The question here is at which biaxial strain in the (110) plane the volume per atom of LaIrSi3 (I4mm) comes within 0.02 Å³ of 17.92 Å³. I answered it with vdW-DF-cx calculations in SIESTA. My runs can be set up at -2.25, -1.5, -0.75 and 0 % and nowhere else.

My first run was at 0 %, and the result is 18.09 Å³.

So far the value is too high. Since stretching a crystal usually gives it more volume, I moved to −0.75 %, which gives 17.93 Å³.

That result lies close enough to the target of 17.92 Å³, and the search stops after two runs.